The target is a strain normal to the plane of −0.6 % for CuSbS2 (Pnma), within 0.2 %. To find the biaxial strain in the (100) plane that gives it, runs with PET-OMat-S+D3(BJ) in UPET were made. Calculations can only be run at -2.4, -1.2, +1.2 and +2.4 %.

At −1.2 %, the first run gives 0.8 %. It is known that a crystal that is stretched in a plane usually gets thinner across it. As the current value is too high, the next setting is +2.4 %, and it gives −1.4 %. A straight line through the last two runs reaches the target at about +1.1 %. The nearest available setting is +1.2 %, which gives −0.7 %. This lies within the tolerance, and the search ends here.

For reference, the complete set of runs is tabulated here in chronological order.

| strain (%) | normal strain (%) |
|---|---|
| −1.2 | 0.8 |
| 2.4 | −1.4 |
| 1.2 | −0.7 |